For MoC (WC type), the question was at which pressure its basal-plane phonon-limited resistivity at 300 K would equal 7.4 μΩ cm, to within 0.1 μΩ cm. Runs with r2SCAN in the unnamed code were made to answer it. The calculations were restricted to the settings 0, 5, 10, 15 and 20 GPa, and no other values were accessible.

Starting at 15 GPa, the first result was 6.6 μΩ cm. The value was too low. Since one run alone did not show which way to go, a second run followed at 10 GPa, giving 7.0 μΩ cm. A straight line through the last two runs reached the target at about 5.0 GPa. The nearest available setting was 5 GPa, which gave 7.4 μΩ cm. That value was close enough to 7.4 μΩ cm, and no further runs were made. In total the search took three runs.